Which strain along [100] under uniaxial stress gives Si3Ge5 (Cm) a density of 4.19 g/cm³? A result within 0.01 g/cm³ counts as a hit. Runs are made with PET-MAD-S 1.6 in UPET 0.3.1. The calculations can be done only at 0, +1.5, +3 and +4.5 %.

A first run at 0 % gives 4.27 g/cm³.

The last result was too high. The next step follows from the fact that stretching a crystal usually lowers its density. We therefore try +1.5 %. The run gives 4.23 g/cm³.

A straight line through the last two runs reaches the target at about +3.0 %. The nearest available setting is +3 %. It gives 4.19 g/cm³.

This result matches 4.19 g/cm³ within the tolerance. So the search is complete.